Search over thickness of a film with (100) faces for the electron affinity of SiO2 (rutile)

At which thickness of a film with (100) faces does the electron affinity of SiO2 (rutile) reach 3.64 eV, within 0.02 eV? Calculations with r2SCAN in VASP answer this. Values are available at 4.2, 6.3, 8.4 and 10.5 Å. Other settings have no entries.

The first run, at 10.5 Å, gives 3.47 eV. The first run used a setting at one end of the range. Its result was too low. Only settings on one side are left. The next run uses 8.4 Å and gives 3.53 eV.

Moving further in the same direction, we run at 4.2 Å. This gives 3.78 eV. The results at 4.2 Å and 8.4 Å bracket the target. We run at 6.3 Å, which lies between them, and get 3.64 eV. That is within the tolerance. In total the search took four runs.